The task is to find, among 10 crystals of space group Pmm2, a crystal whose minimum direct gap is 0.54 eV to within 0.06 eV. Candidates are computed one by one with LDA in FLEUR. The crystal structures had been relaxed beforehand with a different method, PBEsol. For each candidate the mean atomic mass is known in advance, as shown in the following table.

```
candidate  mean atomic mass (u)
BC2N                       12.2
AlGaAsP                    50.7
Cd4TeSe3                  101.8
KLaZr2O6                   45.6
Cd4Te3S                   108.1
Al4As3P                    45.5
Al4SbAsP2                  45.8
SrCaAsI                    82.4
Ga4As3P                    66.8
GaIn3AsP3                  72.8
```

In earlier results for crystals of space group Pmm2, candidates with a higher mean atomic mass have mostly had a smaller minimum direct gap, which points the search in a useful direction. The search begins with Al4SbAsP2, which gives 0.63 eV. That is too high, so next we take a crystal with a higher mean atomic mass: AlGaAsP, whose mean atomic mass is 50.7 u. It gives 1.28 eV. This is a step in the wrong direction: AlGaAsP departs from the target despite the rule of thumb. So the mean atomic mass does not decide everything, and we carry on. To bring the value down, we pick GaIn3AsP3, whose mean atomic mass of 72.8 u is higher. This yields 0.26 eV. The linear estimate from the last two results places the target near a mean atomic mass of 66.7 u. The closest remaining candidate is Ga4As3P, at 66.8 u, which yields 0.57 eV. This result is within the tolerance of the target value, so the search stops, having needed four runs.